**Which of the crystals of space group P4mm has the wanted Fermi velocity**

Search over 9 crystals of space group P4mm. Target Fermi velocity: 5.1 ×10⁵ m/s within 0.2 ×10⁵ m/s. Each candidate is a separate rev-vdW-DF2 calculation in Quantum ESPRESSO.

The following table gives the mean nearest-neighbour distance of each candidate. All values come from earlier calculations.

```
candidate  mean nearest-neighbour distance (Å)
CuAgSn2                                  2.815
ZnSnTe2                                  2.837
In2CuAg                                  2.799
Ni2SeS                                   2.239
Fe2SeS                                   2.188
ZnCuO2                                   1.968
ZnSnS2                                   2.509
Cu2SeS                                   2.335
CuSnO2                                   2.029
```

Earlier results for crystals of space group P4mm show a trend. Those with a larger mean nearest-neighbour distance mostly have a higher Fermi velocity. This guides the choice of the next candidate. Candidate 1 is Fe2SeS. The calculated Fermi velocity is 2.8 ×10⁵ m/s. The result is below the target. ZnSnS2 has a larger mean nearest-neighbour distance (2.509 Å) and is tried next. It gives 4.4 ×10⁵ m/s. The value is too low, so the search moves to a larger mean nearest-neighbour distance. In2CuAg has 2.799 Å, and its result is 9.8 ×10⁵ m/s. End of search. The mean nearest-neighbour distance of the wanted crystal should be between 2.509 Å and 2.799 Å. That estimate rests on the results and on the search rule. No untried candidate falls in this range. The closest result came from ZnSnS2: 4.4 ×10⁵ m/s. Total: three runs.